Aim of these runs: find the pressure at which the band gap of Li3BiS3 (R3c) comes to 2.1 eV within 0.1 eV. Method: PW91, program: ABINIT 10.8.3. The structures were relaxed beforehand with PBEsol, not with the method used here. My calculations are restricted to 0, 5, 10, 15 and 20 GPa, so the answer has to come from those runs.

Run 1, at 0 GPa, gives 2.6 eV. The first run already sat at an end of the available settings and gave a value that is too high. Only one direction is left to try. I took 5 GPa, which gives 2.2 eV. The result matches the target of 2.1 eV closely enough, so I end the search.